## Screening crystals of three elements for a target longitudinal speed of sound

Which of 14 crystals of three elements has a longitudinal speed of sound of 7.246 km/s, to within 0.200 km/s? I answer it with SevenNet-l3i5 in SevenNet, one candidate after another.

The table below lists the volume per atom of each candidate from earlier calculations.

```
candidate     structure  volume per atom (Å³)
Sn2SeS3            R-3m                 25.43
LaCr2B6            Immm                  9.58
NaAgO            P4/mmm                 16.05
Ni2SiGe          Pmc2_1                 12.81
CsRbBr2          P4/mmm                 39.79
TiNiSi     half-Heusler                 14.31
Ti3NbN4           Pm-3m                 10.01
RbKBr2           P4/mmm                 35.08
CeZr3O8           Pm-3m                 11.91
SrSb2O6           P-31m                 15.05
SiCO4            I4_1md                  9.77
Zn5Te4S             R3m                 27.72
CoAuSe4          P2_1/c                 19.84
Al2CuSe4         spinel                 20.96
```

The choice follows a trend from earlier results for crystals of three elements: a larger volume per atom mostly comes with a lower longitudinal speed of sound.

First comes RbKBr2. Its longitudinal speed of sound is 2.619 km/s.

Too low, so I move to a smaller volume per atom. SrSb2O6 has 15.05 Å³ and comes out at 5.326 km/s.

The value is too low. Next is LaCr2B6, with a smaller volume per atom of 9.58 Å³, and it gives 8.224 km/s.

A straight line through the last two results puts the target at a volume per atom of about 11.43 Å³. Of the crystals left, CeZr3O8 comes nearest (11.91 Å³), and it gives 7.255 km/s.

That is within the tolerance, so this is the crystal the search was for.